At which strain along a shortest lattice vector under uniaxial stress does the electron affinity of GeBiSbTe4 (single layer) come to 4.31 eV, within 0.01 eV? Calculations with PBE, carried out in GPAW 26.7.0, are used to answer this. Only the settings 0, +0.75, +1.5 and +3 % are available for the runs.

A first run is made at 0 %. It gives 4.22 eV. The first run, at the extreme setting, gave a value that was too low, which leaves only one direction open. The run at +0.75 % comes next and yields 4.26 eV. The straight line through the two most recent results meets the target at roughly +1.69 %. At +1.5 %, the nearest setting available, the result is 4.32 eV. The result agrees with the target of 4.31 eV within the tolerance, so the search is complete after three runs.

A complete list of the runs, given in the order in which they were performed, is provided in the table below.

\begin{tabular}{lr}
\hline
strain (\%) & electron affinity (eV) \\
\hline
0 & 4.22 \\
0.75 & 4.26 \\
1.5 & 4.32 \\
\hline
\end{tabular}